My aim was a crystal with a density of states near the Fermi level of 0.15 states/eV per atom, within 0.02 states/eV per atom, chosen from 10 crystals that contain tantalum. I calculated each candidate's density of states near the Fermi level in turn with vdW-DF2 in SIESTA. The geometries were relaxed beforehand, using PBE+D3(BJ).

Here is the mean atomic mass of each candidate, known in advance:

| candidate | mean atomic mass (u) |
|---|---|
| TaS2 (R-3m) | 81.69 |
| TaVSe2S2 (P3m1) | 75.66 |
| TaWSe2S2 (P3m1) | 97.81 |
| TiTaSe2S2 (P3m1) | 75.15 |
| TaReSe2S2 (P3m1) | 98.20 |
| Ta2PdSe3S3 (Cm) | 89.05 |
| TaReTeS3 (P3m1) | 98.49 |
| TaPtTe2Se2 (P2/m) | 131.53 |
| TaNbPdS6 (Cm) | 63.63 |
| TaSnSe2S2 (P3m1) | 86.95 |

To pick the next candidate, I leaned on a pattern seen in earlier results for crystals that contain tantalum: where the mean atomic mass is higher, the density of states near the Fermi level is mostly higher as well.

The search opens with TiTaSe2S2, whose density of states near the Fermi level turns out to be 0.50 states/eV per atom. The value is too high, so the next candidate has a lower mean atomic mass: TaNbPdS6, at 63.63 u, giving 0.15 states/eV per atom. With this, the search is over: this crystal is the one I was after.